Which of 13 crystals of space group Pmm2 has a formation energy of -0.962 eV/atom, within 0.070 eV/atom? We calculate the formation energy with PBEsol in VASP, one candidate at a time.

Here is the mean nearest-neighbour distance of each candidate, as found in earlier calculations.

| candidate | mean nearest-neighbour distance (Å) |
|---|---|
| TaNb3Sb4 | 2.77 |
| Zn3CdTe4 | 2.65 |
| Nb2NiPt | 2.72 |
| Ti2AgPd | 2.75 |
| Hf3W5N8 | 2.16 |
| AlIn5As2P4 | 2.50 |
| ZrTi2NbSi8 | 2.52 |
| CoNiPd2 | 2.50 |
| Nb2CN | 2.18 |
| CrWO6 | 1.74 |
| KNaNb2Se6 | 2.58 |
| ZrSiGe2 | 2.56 |
| Ba2ZrTiO6 | 2.14 |

To choose, we use what earlier results show for crystals of space group Pmm2. Those with a larger mean nearest-neighbour distance mostly have a higher formation energy as well. We begin with Nb2NiPt and get -0.392 eV/atom. Too high. The next candidate should have a smaller mean nearest-neighbour distance. We choose ZrTi2NbSi8, whose mean nearest-neighbour distance is 2.52 Å, and get -0.643 eV/atom. The linear estimate from the last two results is a mean nearest-neighbour distance of about 2.27 Å. Nb2CN, at 2.18 Å, is the nearest one left. Its result is -0.943 eV/atom. So the search ends here, after three runs. This is the crystal we wanted.